The goal is to find, among 10 crystals that contain sulfur, a crystal whose Young's modulus is 59.3 GPa to within 2.0 GPa. The Young's modulus was computed with PBEsol in Quantum ESPRESSO 7.5, candidate by candidate.

From earlier calculations we already know the formation energy of every candidate:

```
candidate           formation energy (eV/atom)
Ca3SeS2 (P-6m2)                        −2.0930
SrCa2S3 (P-3m1)                        −2.2105
FeS2 (Pnnm)                            −0.7251
Zn5TeSe2S2 (I-4m2)                     −0.6442
Zn2HgS3 (I-4m2)                        −0.5935
InCdAsS (R3m)                          −0.3949
Y4SeS3 (Pm-3m)                         −2.0661
AlAuS2 (R-3m)                          −0.7419
HfSnS4 (I-4)                           −0.7483
ZnS (P6_3mc)                           −0.8243
```

Earlier results for crystals that contain sulfur show that a higher formation energy mostly goes with a lower Young's modulus, so that's a useful guide for picking the next candidate.

First up: Zn5TeSe2S2, with a Young's modulus of 76.5 GPa.

Since the result is above the target, I picked a crystal with a higher formation energy, Zn2HgS3 with −0.5935 eV/atom, and got 69.7 GPa.

That's too high, so next is a crystal with a higher formation energy: InCdAsS, at −0.3949 eV/atom. It gives 58.8 GPa.

This crystal fits 59.3 GPa, which means the search is over after three runs.